## Searching among crystals that contain indium for a given band gap

The question was which of 11 crystals that contain indium would reach a band gap of 1.6 eV, to within 0.1 eV. To answer it, the band gap was calculated for one candidate after another with PBE, using VASP 6.6.1. Earlier calculations had given the mean nearest-neighbour distance for each candidate, as shown in the following table.

| candidate | mean nearest-neighbour distance (Å) |
|---|---|
| Al5In3As4P4 (P1) | 2.4537 |
| Sc2Al2InN5 (C2/m) | 2.1349 |
| In3AsPN (Cm) | 2.3458 |
| YInSiGeO7 (P1) | 1.7879 |
| Al2GaInSe6 (R3) | 2.5795 |
| Al5In2Sb2As5 (R3m) | 2.5263 |
| AlInO3 (Imma) | 1.9594 |
| GaIn3Sb3P (Pmm2) | 2.7169 |
| GaInCdO4 (Imma) | 2.0880 |
| AlIn3Sb2P2 (Amm2) | 2.5951 |
| NaInH4 (R-3m) | 2.0547 |

For crystals that contain indium, earlier results had shown that a larger mean nearest-neighbour distance mostly went with a smaller band gap. The next candidate was chosen with this in mind. The first calculation was for Al5In2Sb2As5, and the result was 0.3 eV. Because the result was too low, the search turned to a smaller mean nearest-neighbour distance. GaInCdO4, with a mean nearest-neighbour distance of 2.0880 Å, gave 1.0 eV. Since the result was below the target, I moved to a smaller mean nearest-neighbour distance and took AlInO3 (1.9594 Å). This gave 1.7 eV. Since this was close enough to 1.6 eV, this crystal was the one looked for and the search ended after three runs.